At which pressure does the minimum direct gap of KLaSn2O6 (P4/mmm) come to 2.880 eV, within 0.040 eV? The question is addressed by calculations with r2SCAN, carried out in GPAW. Because the runs were restricted to 0, 2.5, 5, 7.5 and 10 GPa, intermediate settings are not considered here.

The search begins at 7.5 GPa, where the result is 3.413 eV.

Because the value exceeds the target and one run gives no direction, the next calculation is made at 2.5 GPa, with the result 3.051 eV.

According to a linear estimate from the last two runs, the target lies at about 0.1 GPa. A run at the nearest available setting, 0 GPa, gives 2.858 eV.

The result is close enough to the target value of 2.880 eV, so the search ends after three runs.